The task is to identify, from 12 crystals of space group Pnnm, a crystal whose entropy at 298 K equals 18.25 J/(K·mol of atoms) within 0.90 J/(K·mol of atoms). I proceed candidate by candidate, calculating the entropy at 298 K with PET-OMAD-S in UPET.

The table below gives the mean atomic mass of every candidate, which was known before the search began.

| candidate | mean atomic mass (u) |
|---|---|
| OsAs2 | 113.4 |
| FeAs2 | 68.6 |
| RuP2 | 54.3 |
| RuAs2 | 83.6 |
| FeP2 | 39.3 |
| OsS2 | 84.8 |
| FeS2 | 40.0 |
| CaI2 | 98.0 |
| FeTe2 | 103.7 |
| CdCl2 | 61.1 |
| RuSe2 | 86.3 |
| FeSe2 | 71.3 |

My choice is guided by earlier results for crystals of space group Pnnm, in which those with a higher mean atomic mass mostly also show a higher entropy at 298 K.

A first calculation, for FeAs2, gives 26.77 J/(K·mol of atoms). As the value is too high, I went on to RuP2, whose mean atomic mass of 54.3 u is lower. The calculation gives 20.13 J/(K·mol of atoms). Too high. The next choice is therefore FeS2, with a lower mean atomic mass of 40.0 u. Its result is 17.62 J/(K·mol of atoms). The search is over: this is the crystal that meets the target of 18.25 J/(K·mol of atoms).